**Crystals of space group P3m1: selection by mean nearest-neighbour distance**

To identify which of 15 crystals of space group P3m1 had a mean nearest-neighbour distance of 2.546 Å within 0.030 Å, the candidates were calculated individually with SevenNet-l3i5 in SevenNet.

Values of the mean atomic mass, already known for every candidate, are given in the table below.

| candidate | mean atomic mass (u) |
|---|---|
| CoRh | 80.92 |
| Si2Ge | 42.93 |
| In3SbAs2 | 102.68 |
| ScZr2Hf2AlN2 | 79.92 |
| La2YTiO6 | 51.06 |
| LiGaS2 | 35.20 |
| VSi2C3 | 23.86 |
| YScGaN3 | 40.93 |
| Ni3Cu3Se5S | 66.14 |
| AlGa3In2Sb6 | 99.70 |
| Al2WMoN4 | 48.72 |
| CuScO2 | 35.12 |
| HfMoC | 95.48 |
| Ga3AsPN | 54.85 |
| TiSi2SnO8 | 29.23 |

Earlier results for crystals of space group P3m1 showed that those with a higher mean atomic mass mostly had a larger mean nearest-neighbour distance, and this guided the choice of candidates.

The first calculation, for YScGaN3, yielded 2.262 Å. Being too low, the result led to the choice of Ni3Cu3Se5S, a crystal with a higher mean atomic mass of 66.14 u, which yielded 2.331 Å. To raise the result, a candidate with a higher mean atomic mass was selected, namely CoRh (80.92 u). It gave 2.529 Å. This crystal matched the target of 2.546 Å, and the search ended after three runs.